Using VASP 6.6.1 with r2SCAN, I searched for the biaxial strain in the (0001) plane at which the volume per atom of Cd3Hg3SeS5 (P3m1) comes to 25.52 Å³, within 0.04 Å³. The settings we could run are -3, -2, -1 and 0 %. Nothing in between was computed.

At 0 % the result is 26.39 Å³. Stretching a crystal usually gives it more volume. Given that the value is too high, -1 % is the sensible next setting, and it gives 26.10 Å³. A linear estimate gives about -3.0 %. The closest available setting is -3 %, with 25.53 Å³. This one is inside the tolerance, and the search ends with three runs.